Goal: a density of 5.558 g/cm³ for AlAgTe2 (I-42d), within 0.020 g/cm³, set by pressure. All runs are HSE06 calculations in VASP. Permitted settings for the runs are 0, 1.5, 3 and 4.5 GPa. Intermediate values are not available.

Starting at 0 GPa gives 5.260 g/cm³. The current value is too low, and pressure raises the density. The search therefore moves to 1.5 GPa. The result there is 5.423 g/cm³. A linear estimate from the last two runs puts the target at about 2.7 GPa. The run at 3 GPa, the closest setting, gives 5.571 g/cm³. The result lies within the tolerance, and no further runs are needed.

The following table summarizes each run in the sequence in which it was carried out.

```
pressure (GPa)  density (g/cm³)
0                         5.260
1.5                       5.423
3                         5.571
```